The pressure is varied until the volume per atom of Re (hcp) comes to 14.339 Å³, within 0.030 Å³. The runs use r2SCAN in VASP. Runs can only be done at 0, 5, 10 and 15 GPa.

The first setting is 15 GPa, and it gives 14.197 Å³. The current result is too low, and pressure lowers the volume per atom. The search therefore continues with 5 GPa, which gives 14.525 Å³. A linear estimate from the last two runs points to about 10.7 GPa. The closest setting on offer is 10 GPa. It gives 14.356 Å³. This result is close enough to the target, so no further run is needed.